Among 10 crystals that contain tungsten, we are looking for one with a transverse speed of sound of 4.5 km/s, within 0.1 km/s. We compute the transverse speed of sound for one crystal after another, using PBEsol in the unnamed code. Each candidate's volume per atom is already known from earlier calculations, and the table collects them:

```
candidate	volume per atom (Å³)
NbW4 (R-3m)	15.986
CoW (Pmma)	12.694
ZrAlWC (P-6m2)	14.743
VWN (P4/nmm)	10.872
TiWSi2Ge2 (P4mm)	14.381
TaNbW2 (Cmm2)	16.511
Al5RuW2 (P4/mmm)	14.704
IrWO4 (Cmmm)	10.906
WMo3N4 (P-3m1)	9.850
Cr5W2 (C2/m)	12.610
```

To choose the next candidate, we lean on earlier results for crystals that contain tungsten, which show that those with a larger volume per atom mostly have a lower transverse speed of sound.

Starting with ZrAlWC, the transverse speed of sound is 3.5 km/s. This is below the target. The next crystal is IrWO4, whose volume per atom of 10.906 Å³ is smaller. It gives 2.9 km/s. With IrWO4 we actually got further from the target, which the rule of thumb didn't predict. Clearly the volume per atom doesn't decide everything. With the value below the target, WMo3N4 is tried next for its smaller volume per atom of 9.850 Å³. The result is 4.6 km/s. This is the crystal we were looking for, so the search ends here.